Using VASP with G0W0@PBEsol, we calculate the band gap of one candidate at a time until one of the 13 crystals of space group I-4 comes within 0.3 eV of 1.9 eV. Keep in mind that the structures were not relaxed with the same method: the relaxation was done with PBEsol.

We do know one thing in advance: the mean atomic mass of each candidate, listed below.

<table>
<tr><th>candidate</th><th>mean atomic mass (u)</th></tr>
<tr><td>NaGa2AgSe4</td><td>73.27</td></tr>
<tr><td>LiSiBO4</td><td>15.69</td></tr>
<tr><td>BPO4</td><td>17.63</td></tr>
<tr><td>LiSiBSe4</td><td>51.67</td></tr>
<tr><td>Ga2HgS4</td><td>66.90</td></tr>
<tr><td>BAsO4</td><td>24.95</td></tr>
<tr><td>BaSrHfTiO6</td><td>54.73</td></tr>
<tr><td>GaPO4</td><td>27.45</td></tr>
<tr><td>AlGaHgS4</td><td>60.79</td></tr>
<tr><td>Zr2HfTiO8</td><td>44.73</td></tr>
<tr><td>BeSO4</td><td>17.51</td></tr>
<tr><td>ZrHfGe2O8</td><td>45.25</td></tr>
<tr><td>AlPO4</td><td>20.33</td></tr>
</table>

Earlier results for crystals of space group I-4 show that those with a higher mean atomic mass mostly have a smaller band gap. We use this to guide the choice.

Our first calculation is for BPO4, with a result of 10.5 eV. Too high. We therefore choose NaGa2AgSe4, with a higher mean atomic mass of 73.27 u, and obtain 1.9 eV. This crystal is the one we were looking for, since its result lies within the tolerance of the target.